We vary the biaxial strain in the (010) plane for Y2HfTiO7 (Cm). The goal is a volume per atom of 15.48 Å³, within 0.02 Å³. The calculations use PBE in Quantum ESPRESSO. Only a fixed set of settings is available. These are -3, -2, -1 and 0 %.

We start at 0 %. The result is 15.80 Å³. The last result was too high. The next step follows from the fact that stretching a crystal usually gives it more volume. We therefore try -2 %. The run gives 15.58 Å³. A straight line through the last two runs reaches the target at about -2.9 %. The nearest available setting is -3 %. It gives 15.47 Å³. This value is close enough to the target. No further runs are needed.